The elastic constant C33 of crystals of four elements and how to select by it

Which of 12 crystals of four elements has an elastic constant C33 of 243 GPa, to within 9 GPa? We calculate the elastic constant C33 for one candidate at a time, using SevenNet-0+D3(BJ) in SevenNet.

From earlier calculations we have the mean nearest-neighbour distance for each candidate. These values are shown below.

```
candidate,mean nearest-neighbour distance (Å)
AlGa3Sb2As2 (P3m1),2.502
ZrCuTeO6 (P4_2nm),1.984
Mg2GaAgSe4 (I-42m),2.486
Ga2In2TeSe3 (P3m1),2.601
WMoSe2S2 (P-6m2),2.473
MgCdGe2O6 (R3),1.936
KLaSn2O6 (P4/mmm),2.193
ScAlGa2O6 (R3),1.927
Al2GaInS6 (R3),2.386
Sb2As2Te5Se (R3m),2.912
YGa2InO6 (P-3m1),2.007
AlGa4As4P (R3m),2.423
```

For crystals of four elements, earlier results indicate that mean nearest-neighbour distance and elastic constant C33 mostly run against each other. A larger mean nearest-neighbour distance tends to mean a smaller value of elastic constant C33, and we let this steer the search.

The search opens with AlGa3Sb2As2, whose elastic constant C33 is 105 GPa. The value lies below the target, so the next candidate should have a smaller mean nearest-neighbour distance. We take YGa2InO6, with 2.007 Å, and obtain 238 GPa. The result meets the condition, so this is the crystal sought, found after two runs.